The aim was to find the pressure at which BaS (rock salt) has a Grüneisen parameter of 1.32, to within 0.01, using PBEsol calculations in VASP 6.6.1. Calculations are available only at 0, 0.5, 1 and 1.5 GPa, so the answer is limited to these settings.

The search began at 0 GPa, where the value is 1.44.
With the first run at an extreme setting giving too high a value, there was only one way to go, and 1 GPa was run next, giving 1.36.
A linear estimate from the last two runs points to about 1.50 GPa. We used 1.5 GPa, as near to this as possible, and found 1.32.
This is within the tolerance, which ends the search after three runs.